The task is to determine the biaxial strain in the (0001) plane that brings the density of Si3GeO8 (P3) to 2.523 g/cm³, allowing a deviation of 0.010 g/cm³. Each run is an AM05 calculation in SIESTA. Consider only -2.4, -1.2, 0, +1.2 and +2.4 %, since runs at any other setting are not possible here.

We begin at 0 % and obtain 2.496 g/cm³. The value so far is too low. Since stretching a crystal usually lowers its density, the next setting is -2.4 %. It gives 2.601 g/cm³. The target is bracketed by -2.4 % and 0 %. At -1.2 %, inside this interval, the calculation gives 2.547 g/cm³. No available setting meets the tolerance. The target 2.523 g/cm³ falls between the results for -1.2 % and 0 %, which are adjacent settings. The closest result is 2.547 g/cm³, at -1.2 %. A straight line between the two results gives about -0.6 % for the target.